## How to set the strain along [110] under uniaxial stress so that CaF2 (fluorite) reaches a chosen minimum direct gap

The question is at which strain along [110] under uniaxial stress the minimum direct gap of CaF2 (fluorite) reaches 8.293 eV, within 0.002 eV. I answered it with r2SCAN calculations in the unnamed code. You can't pick an arbitrary value here. Runs are possible only at -2, -1, 0, +1 and +2 %.

A first calculation at -1 % comes out at 8.297 eV.

Too high, but a single run doesn't show the trend. A second run at -2 % gives 8.299 eV.

A linear estimate from the last two runs says about +1.0 %. So the next run is at +1 %, the nearest available, giving 8.249 eV.

With the target bracketed by -1 % and +1 %, the next step is 0 %, which gives 8.293 eV.

That meets the target within the tolerance, and the search ends here.

All of the runs discussed so far, in the sequence they were performed:

```json
[
  {"strain (%)": -1, "minimum direct gap (eV)": 8.297},
  {"strain (%)": -2, "minimum direct gap (eV)": 8.299},
  {"strain (%)": 1, "minimum direct gap (eV)": 8.249},
  {"strain (%)": 0, "minimum direct gap (eV)": 8.293}
]
```